Selection of crystals that contain oxygen by band gap

Calculations with G0W0@PBE in VASP 6.6.1 are used to search 11 crystals that contain oxygen for a band gap of 4.0 eV, within 0.2 eV. One candidate is calculated at a time. Structural relaxation was carried out in advance with PBEsol, not with the method used for the values reported here.

The mean atomic masses of the candidates are known beforehand and are tabulated below.

```
candidate,structure,mean atomic mass (u)
CaTiO3,P4mm,27
SiGe3O8,Cmmm,31
ScAlCu2O4,P-3m1,33
Sr2MgSO6,Fm-3m,33
BeO,zinc blende,13
Si3SnO8,P2/m,28
Y2TeO2,I4/mmm,67
Zr2HfTiO8,P-1,45
BiVO4,I4_1/a,54
Al3InO6,R-3,29
RbTlO2,R-3m,80
```

The selection relies on a trend seen in earlier results for crystals that contain oxygen: those with a higher mean atomic mass mostly have a smaller band gap.

1. The first candidate is BiVO4, whose band gap comes out as 3.4 eV.
2. To raise the result, the next crystal has a lower mean atomic mass: Zr2HfTiO8, at 45 u. Its calculation gives 4.1 eV.

This is the crystal that was sought, and the search ends.